The question here is at which strain along [110] under uniaxial stress the density of LiFeP (P4/nmm) reaches 3.98 g/cm³, within 0.01 g/cm³. Calculations with PET-OMAD-S in UPET are used to answer it. Calculations can be run only at the following settings: 0, +1.5, +3 and +4.5 %.

At 0 %, the first calculation gives 4.02 g/cm³.

With the result too high, the choice of the next setting follows from the fact that stretching a crystal usually lowers its density. Running +3 % gives 3.95 g/cm³.

A straight line through the last two runs reaches the target at about +1.7 %. The nearest available setting is +1.5 %, which gives 3.99 g/cm³.

That is within the accepted range of the target, so the search finishes here.